### Searching crystals that contain cadmium for a wanted band gap

We have 14 crystals that contain cadmium. We want one whose band gap is 3.32 eV, give or take 0.10 eV. The band gap comes from SCAN calculations in VASP, one crystal after another. Before these calculations, the structures had been relaxed with r2SCAN.

The mean atomic mass is already known for each candidate. The table lists it.

<table>
<tr><th>candidate</th><th>structure</th><th>mean atomic mass (u)</th></tr>
<tr><td>CdPb4Te4S</td><td>R3m</td><td>148.4</td></tr>
<tr><td>CdSi2SnO6</td><td>C2/c</td><td>38.3</td></tr>
<tr><td>CdHg3Te3Se</td><td>Cm</td><td>147.0</td></tr>
<tr><td>Zn2CdO3</td><td>P3m1</td><td>48.5</td></tr>
<tr><td>In4CdAs4S</td><td>R3m</td><td>90.3</td></tr>
<tr><td>HfCd4SnO8</td><td>P2/m</td><td>62.5</td></tr>
<tr><td>ZnCdHgTe3</td><td>Imm2</td><td>126.9</td></tr>
<tr><td>Cd2SeS</td><td>C2</td><td>84.0</td></tr>
<tr><td>Cd3SeS2</td><td>P-3m1</td><td>80.1</td></tr>
<tr><td>Zn2CdCu</td><td>P4/mmm</td><td>76.7</td></tr>
<tr><td>Al2CdS4</td><td>spinel</td><td>42.1</td></tr>
<tr><td>CdAg3</td><td>Cu3Au type</td><td>109.0</td></tr>
<tr><td>Al2CdS4</td><td>I-4</td><td>42.1</td></tr>
<tr><td>Ti2CdC</td><td>P6_3/mmc</td><td>55.0</td></tr>
</table>

In crystals that contain cadmium, mean atomic mass and band gap mostly move in opposite directions: a higher mean atomic mass goes with a smaller band gap. Earlier results show this, and we use it here.

The search begins with Cd2SeS, which gives 1.14 eV. Too low. We move to a lower mean atomic mass and pick CdSi2SnO6, whose mean atomic mass is 38.3 u. This gives 3.40 eV. This crystal meets the target of 3.32 eV. The search ends after two runs.